Finding the strain along [001] under uniaxial stress that gave Ba4CaZr5O15 (Cmmm) a set mean nearest-neighbour distance

Calculations with PBE in the unnamed plane-wave code were used to find the strain along [001] under uniaxial stress that brought the mean nearest-neighbour distance of Ba4CaZr5O15 (Cmmm) to 2.2679 Å, within 0.0001 Å. Runs were possible only at -2, -1, 0, +1 and +2 %.

A first calculation at 0 % gave 2.2667 Å. The value so far was too low. Since stretching a crystal usually moves its atoms apart, the next run used +1 %, on the side this pointed to, and gave 2.2676 Å. Since the last step had not gone far enough, the next run went further, to +2 %, and gave 2.2679 Å. The search ended here, since the result was inside the tolerance. Total: three runs.